Sought: a crystal among 12 crystals of space group C2/m with a formation energy of −0.3756 eV/atom, to within 0.0900 eV/atom. Calculations use MACE-MPA-0 in MACE, one candidate after another. From earlier calculations, the mean nearest-neighbour distance of every candidate is already known.

| candidate | mean nearest-neighbour distance (Å) |
|---|---|
| NbW3Si8 | 2.62 |
| NbO2 | 1.95 |
| Co3Pt2Si10 | 2.32 |
| Sr2CN2Cl2 | 2.14 |
| Ta3Nb4P7 | 2.47 |
| KNbO3 | 2.13 |
| Bi4SbBrO4 | 2.51 |
| Bi4AsBrO4 | 2.46 |
| Bi4PBrO4 | 2.41 |
| Hf4TiO10 | 2.14 |
| Ca4SeCI2 | 2.77 |
| Nb3Mo4 | 2.75 |

Among crystals of space group C2/m, a larger mean nearest-neighbour distance mostly goes with a higher formation energy, according to earlier results. The choice of candidate follows this. The first candidate is NbO2, and its formation energy comes out as −2.5778 eV/atom. That is too low, so a crystal with a larger mean nearest-neighbour distance comes next: Bi4SbBrO4, with 2.51 Å. It gives −1.0130 eV/atom. A linear estimate puts the target near a mean nearest-neighbour distance of 2.74 Å, so Nb3Mo4, the nearest remaining at 2.75 Å, comes next. The result is −0.1042 eV/atom. The last two results, joined by a straight line, suggest a mean nearest-neighbour distance of about 2.68 Å. Among the remaining crystals, NbW3Si8 at 2.62 Å is closest. It gives −0.3935 eV/atom. NbW3Si8 gives −0.3935 eV/atom, close enough to −0.3756 eV/atom, after four runs in all.